## Screening crystals of three elements for a target volume per atom

This search covers 9 crystals of three elements. The target is a volume per atom of 23.7 Å³, with a tolerance of 0.4 Å³, and I calculate the candidates singly with PBE+D3(BJ) in VASP.

The mean atomic mass of each candidate is already known and is listed below.

| candidate | structure | mean atomic mass (u) |
|---|---|---|
| LaCuSb2 | P4/nmm | 111 |
| Hf5Se8S2 | Cm | 106 |
| SrAuSi3 | I4mm | 74 |
| ZnW2Br4 | P-3m1 | 108 |
| SnPbO2 | P4mm | 89 |
| Y2CF2 | P-3m1 | 46 |
| Sn2SeO | R-3m | 83 |
| YNi2P2 | I4/mmm | 54 |
| Zr4HSe8 | P-3m1 | 77 |

I used a trend from earlier results for crystals of three elements. Those with a higher mean atomic mass mostly also have a larger volume per atom.

First I calculated Sn2SeO, and the volume per atom is 20.8 Å³.

The value is too low. So the next pick is Hf5Se8S2, whose mean atomic mass is higher, at 106 u. It gives 23.8 Å³.

With this result, I have found the crystal I was looking for, after two runs.